# SnTeSe (single layer): finding the biaxial strain in its plane that gives the wanted film height

Our target is a film height of 3.268 Å for SnTeSe (single layer), within 0.006 Å. We vary the biaxial strain in its plane and calculate each setting with r2SCAN in GPAW 26.7.0. We restrict the search to 0, +1.2, +2.4 and +3.6 %, since the setup allows runs at these settings only.

At 0 %, the first calculation yields 3.317 Å. At the outermost setting the first run gives a value that is too high. The remaining candidates all lie on one side, and the next run, with +2.4 %, gives 3.255 Å. Since the target falls between the values at 0 % and +2.4 %, the next run is at +1.2 %. It yields 3.285 Å. Neither +1.2 % nor +2.4 % reaches the tolerance, although 3.268 Å lies between their results. The search therefore stops with +2.4 % as the nearest setting, giving 3.255 Å, and estimates by a straight line that the target falls at about +1.9 %.